Among 12 point defects in crystals that contain oxygen, one with a defect formation energy of 9.2 eV to within 0.5 eV is sought. Candidates are calculated one after another, using PBEsol in VASP. Values of outward shift of the neighbours for the candidates, as obtained in earlier calculations, are collected below.

```
candidate	crystal structure	defect	mean outward shift of neighbours (Å)
AlAuO2	R-3m	Al vacancy, cell of 27 atoms	0.213
Lu2TaNbO8	P2	Lu vacancy (site 2 of 2), cell of 23 atoms	0.170
NaMnO2	P-1	Mn vacancy, cell of 23 atoms	0.159
MgGa2O4	spinel	Mg vacancy, cell of 27 atoms	0.119
ScZnInO4	R3m	O vacancy (next to 1 Sc and 3 Zn), cell of 27 atoms	-0.064
SiO2	P6_322	O vacancy (site 1 of 2), cell of 35 atoms	-0.315
GaCuO2	P6_3/mmc	Ga vacancy, cell of 31 atoms	0.123
ScGaO3	R32	Ga vacancy, cell of 39 atoms	0.227
Ta6O	C2/m	O vacancy, cell of 27 atoms	-0.069
SnSiO4	Cmmm	Si vacancy, +1.5% biaxial strain in the (010) plane, cell of 23 atoms	0.252
AlGa2InO6	R3	In-on-Ga antisite (site 1 of 2), cell of 40 atoms	0.117
NaSbO2	C2/c	Na vacancy, cell of 31 atoms	0.131
```

Earlier results for point defects in crystals that contain oxygen show that those with a larger outward shift of the neighbours mostly have a higher defect formation energy. This guides the choice of candidates.

Starting with the O vacancy in ScZnInO4, the calculated defect formation energy is 4.6 eV. Since the value falls short of the target, the search moves to a larger outward shift of the neighbours and takes the In-on-Ga antisite in AlGa2InO6 (0.117 Å). Its result is 1.3 eV. The value for the In-on-Ga antisite in AlGa2InO6 runs counter to the rule of thumb and moves away from the target. Factors other than the outward shift of the neighbours evidently contribute, and further candidates are examined. As the result lies below the target, the Ga vacancy in ScGaO3 is chosen next for its larger outward shift of the neighbours of 0.227 Å. It yields 9.3 eV. This lies within the tolerance, which identifies this crystal as the one sought.